Picking a crystal by its maximum zone-centre phonon frequency without LO shift among crystals that contain copper

Out of 11 crystals that contain copper, we want the one with a maximum zone-centre phonon frequency without LO shift of 186.7 cm⁻¹, within 7.0 cm⁻¹. Candidates are calculated in turn with MACE-MPA-0, using MACE. Here is the mean atomic mass of every candidate, which we know beforehand.

| candidate | structure | mean atomic mass (u) |
|---|---|---|
| CuSnP2 | I-42d | 61.1 |
| Cu3Sn | Pmmn | 77.3 |
| Al3NiCuRu | P3m1 | 50.7 |
| Cu2AgSn | P2_1/m | 88.4 |
| Ni3Cu3Sn2 | R-3m | 75.5 |
| Co2Cu | CdI2 type | 60.5 |
| AlCo2Cu | P-6m2 | 52.1 |
| AlNiCu | Imma | 49.7 |
| AlNiCu | Pmmm | 49.7 |
| NbAlCuPt | F-43m | 94.6 |
| Cu2Ir | I4/mmm | 106.4 |

Among crystals that contain copper, a higher mean atomic mass has mostly gone with a lower maximum zone-centre phonon frequency without LO shift in earlier results. That guides which candidate we try.

For Ni3Cu3Sn2, the first candidate, the maximum zone-centre phonon frequency without LO shift is 201.4 cm⁻¹.

That is too high, so the next pick has a higher mean atomic mass: Cu3Sn, at 77.3 u. It gives 194.6 cm⁻¹.

Too high, which points to a higher mean atomic mass. Cu2AgSn, at 88.4 u, gives 167.5 cm⁻¹.

So here is where the search ends. Going by the results so far and the rule we searched with, the crystal we want should have a mean atomic mass between 77.3 u and 88.4 u. None of the untried candidates falls in that window. The closest we got was Cu3Sn, at 194.6 cm⁻¹.